The aim was to find the strain along [100] under uniaxial stress at which the minimum direct gap of MgZnCd2Se4 (Amm2) came to 0.73 eV, within 0.01 eV. The runs used LDA in Quantum ESPRESSO 7.5. The structures used here had first been relaxed with PBEsol. Only a fixed set of settings was available for the simulations: -3.6, -2.4, -1.2 and 0 %.

The search began at −1.2 %, which gave 0.78 eV. The value was above the target, but one run gave no direction, so the next was made at −2.4 %, giving 0.73 eV. At −2.4 %, with 0.73 eV, the target of 0.73 eV was met. The search took two runs.